Which of 8 crystals that contain zinc has a density of states near the Fermi level of 0.48 states/eV per atom, within 0.01 states/eV per atom? The density of states near the Fermi level is calculated for one candidate at a time, with PBEsol+D3(BJ) in GPAW. The structures used here were obtained beforehand by relaxation with PBEsol.

For all candidates, the mean atomic mass is known beforehand. The values are listed below.

| candidate | structure | mean atomic mass (u) |
|---|---|---|
| Zn3SbP | Pmm2 | 69.8 |
| Na2ZnGe | F-43m | 46.0 |
| Zn2Al5Cu3 | Cm | 45.6 |
| ZnTe | rock salt | 96.5 |
| ZnSiP2 | R3m | 38.9 |
| ZnAg2Ge | F-43m | 88.4 |
| ZnSiAs2 | R3m | 60.8 |
| ZnCd2Ge | F-43m | 90.7 |

Among crystals that contain zinc, a higher mean atomic mass has mostly been found together with a higher density of states near the Fermi level in earlier results, and the selection was guided accordingly.

1. The search begins with ZnAg2Ge, which gives 0.39 states/eV per atom.
2. The last value lies below the target. Moving to a higher mean atomic mass, ZnTe (96.5 u) is calculated, and 0.48 states/eV per atom is obtained.

The target of 0.48 states/eV per atom is matched within the tolerance by this crystal, and the search was closed after two runs.